Finding a specified maximum zone-centre phonon frequency without LO shift among crystals of space group I222

We look for a crystal among 10 crystals of space group I222 whose maximum zone-centre phonon frequency without LO shift is 253.2 cm⁻¹, to within 9.0 cm⁻¹. Each candidate is calculated separately with PET-MAD-S 1.6, using UPET 0.3.1.

Earlier calculations already give the mean nearest-neighbour distance for every candidate. These values are collected in the following table.

| candidate | mean nearest-neighbour distance (Å) |
|---|---|
| CaAu2SiS4 | 2.277 |
| GaInS2 | 2.544 |
| Na4NbSbAs4 | 2.686 |
| Na4TaSbAs4 | 2.678 |
| SrAu2SiS4 | 2.308 |
| Na4VSbAs4 | 2.635 |
| BaTiAg2Se4 | 2.577 |
| GaInTe2 | 2.885 |
| GaInSe2 | 2.671 |
| Au2SiPbS4 | 2.296 |

Previous results for crystals of space group I222 suggest a rule we can use here: a larger mean nearest-neighbour distance mostly comes with a lower maximum zone-centre phonon frequency without LO shift. We pick candidates accordingly.

1. We begin with Au2SiPbS4. Result: 482.0 cm⁻¹.
2. Too high. The next candidate should have a larger mean nearest-neighbour distance, so we take Na4TaSbAs4, whose mean nearest-neighbour distance is 2.678 Å. Result: 259.1 cm⁻¹.

This crystal is therefore the one we were looking for, and the search ends after two runs.